The question is which of 13 single layers has an ionisation energy of 8.46 eV, within 0.20 eV. Candidates were calculated one after another with PBE0@PBE using GPAW. The geometries were taken from an earlier relaxation with PBEsol.

The band gap of each candidate, as known from earlier calculations, is listed in the following table.

```json
[
  {"candidate": "WO2", "band gap (eV)": 2.8},
  {"candidate": "LiIO4", "band gap (eV)": 5.6},
  {"candidate": "GeSn2S3", "band gap (eV)": 2.7},
  {"candidate": "CdBr2", "band gap (eV)": 5.3},
  {"candidate": "LiClO4", "band gap (eV)": 8.8},
  {"candidate": "PtSnSeS3", "band gap (eV)": 2.4},
  {"candidate": "NaAlI4", "band gap (eV)": 3.4},
  {"candidate": "MoS2", "band gap (eV)": 3.0},
  {"candidate": "GeP", "band gap (eV)": 3.0},
  {"candidate": "LiBrO4", "band gap (eV)": 6.4},
  {"candidate": "PbO", "band gap (eV)": 4.5},
  {"candidate": "AlBP2", "band gap (eV)": 3.0},
  {"candidate": "GeBi2Te4", "band gap (eV)": 1.9}
]
```

In the search, use was made of the tendency, seen in earlier results for single layers, of a larger band gap to go mostly with a higher ionisation energy.

The calculation for MoS2, taken first, gave 6.44 eV. A crystal with a larger band gap was needed after this low value, and CdBr2, at 5.3 eV, was calculated, giving 8.40 eV. This crystal is thus the one that was looked for, and no further candidates were calculated.